# BaSr2Ti3O9 (P4/mmm): band gap as controlled by biaxial strain in the (100) plane

The question addressed here is what biaxial strain in the (100) plane gives BaSr2Ti3O9 (P4/mmm) a band gap of 1.644 eV, to within 0.007 eV. Each step is a calculation with PBEsol, carried out in VASP. The available settings are limited to 0, +1, +2 and +3 %.

Run 1 is at 0 % and gives 1.792 eV. The first run used a setting at one end of the available range, and its value was too high. Only settings on one side therefore remain, and the next is +1 %, which gives 1.740 eV. From a linear estimate the target should lie at roughly +2.8 %. The run is made at +3 %, the closest available setting, and returns 1.644 eV. The value is accepted, being within the tolerance, and the search ends.